**Screening crystals that contain palladium for a chosen value of the elastic constant C11**

The task is to find, among 10 crystals that contain palladium, a crystal whose elastic constant C11 is 265.1 GPa to within 8.0 GPa. Candidates are computed one by one with SevenNet-l3i5 in SevenNet. Earlier calculations give the following values of volume per atom for the candidates.

```
candidate,volume per atom (Å³)
ZrNi4Pd (F-43m),13.07
LiPd2Ge (Heusler),14.11
In2Pd3PCl (R3m),19.35
Cd7Pd3 (Im-3m),21.78
Pd5SiPb (R3m),17.03
GaAuPdSn (P3m1),20.36
NiPdSi (half-Heusler),14.35
Ni2Pd (P-3m1),12.67
Fe3Pd (Cu3Au type),13.03
Ni5Pd (P-6m2),11.74
```

We choose with a rule drawn from earlier results for crystals that contain palladium: a larger volume per atom mostly means a lower elastic constant C11. For the first candidate, Ni2Pd, the calculation gives 275.7 GPa. That is too high, so next we take a crystal with a larger volume per atom: ZrNi4Pd, whose volume per atom is 13.07 Å³. It gives 264.1 GPa. So this crystal is the answer, matching 265.1 GPa closely enough.